We have 14 crystals that contain selenium. We want one with a minimum direct gap of 1.95 eV, give or take 0.05 eV. Each candidate is calculated in turn with PBE0 in VASP 6.6.1. The atomic positions and cells had already been relaxed with PBE.

The table gives the known mean atomic mass of each candidate:

| candidate | mean atomic mass (u) |
|---|---|
| Zn3PbTe2SeS (Cm) | 96.20 |
| Cd2SeS (Cm) | 83.96 |
| MgZn2CdSe4 (Pm) | 72.92 |
| CdPbSeS (P3m1) | 107.66 |
| Zn5Te3Se2 (I-4m2) | 86.76 |
| K2Ge2Se5 (P2_1/m) | 68.70 |
| Mg4TeSe2S (P3m1) | 51.85 |
| ZrHfSe4 (Pmmn) | 97.60 |
| HgPbSe2 (P-4m2) | 141.43 |
| BeCd2Se2S (I-4m2) | 70.64 |
| Zn3HgTe2SeS (Cm) | 95.37 |
| SiSnSe4 (P2) | 77.11 |
| CdPbTeSe (Pmm2) | 131.55 |
| Mg2Hg3SeS4 (R3m) | 85.76 |

Earlier results for crystals that contain selenium show a trend. Those with a higher mean atomic mass mostly have a smaller minimum direct gap. We use this to guide the choice.

We calculate Zn3PbTe2SeS first. Its minimum direct gap is 2.67 eV. Too high. The next choice is CdPbTeSe, whose mean atomic mass is higher, at 131.55 u. Its result is 2.53 eV. The last result is too high. So the next candidate has a higher mean atomic mass: HgPbSe2, at 141.43 u. It gives 1.98 eV. That crystal meets the target of 1.95 eV. The search ends after three runs.